Among 12 crystals of three elements, we look for one with an effective hole mass of 2.33 mₑ, within 0.07 mₑ. The effective hole mass is calculated with PBE using SIESTA 5.4.2, for one candidate after another. These calculations start from structures that had been relaxed with r2SCAN, not with the method used for the values themselves.

For each candidate, the band gap is known from earlier calculations:

```
candidate          band gap (eV)
ScAlO3 (R-3)                4.41
InAg7O4 (R-3m)              0.60
AlInO3 (R-3c)               2.25
ZnCd5Te6 (P31m)             0.85
BaFe2S4 (I4/m)              0.63
Tl2CO3 (P6_3/mcm)           0.55
MnCd3S4 (Pmm2)              1.22
Ga2HgSe4 (I-4)              1.18
InAlN2 (P3m1)               0.48
La3AlO6 (Cm)                3.06
ZrSiO4 (P2_12_12)           2.96
Zn2TeSe (Pm)                1.16
```

For crystals of three elements, a larger band gap has mostly gone together with a larger effective hole mass in earlier results. We use this to decide which candidate to try. For the first candidate, InAlN2, the effective hole mass is 0.45 mₑ. As the value falls short of the target, a crystal with a larger band gap is chosen next. This is La3AlO6, at 3.06 eV, and the result is 2.30 mₑ. This matches the target within the tolerance, so this crystal is the one we were looking for.